Sought is the strain along [001] under uniaxial stress at which CoIrSi2 (P2_1) has a density of 10.615 g/cm³, within 0.007 g/cm³. Calculations with PET-OMAD-S in UPET 0.3.1 are used. The settings available for runs are limited to -1.2, 0, +1.2 and +2.4 %.

The calculation at +2.4 % yields 10.594 g/cm³.

It is known that stretching a crystal usually lowers its density. With the current value too low, 0 % was therefore chosen next, and 10.662 g/cm³ was obtained.

A straight line through the last two runs reaches the target at about +1.7 %. The nearest available setting is +1.2 %, which gives 10.629 g/cm³.

No setting meets the target. The target of 10.615 g/cm³ lies between the results for the neighbouring settings +1.2 % and +2.4 %, but neither result is within the tolerance. The closest is +1.2 %, with 10.629 g/cm³. A straight-line interpolation between the two reaches the target at about +1.7 %.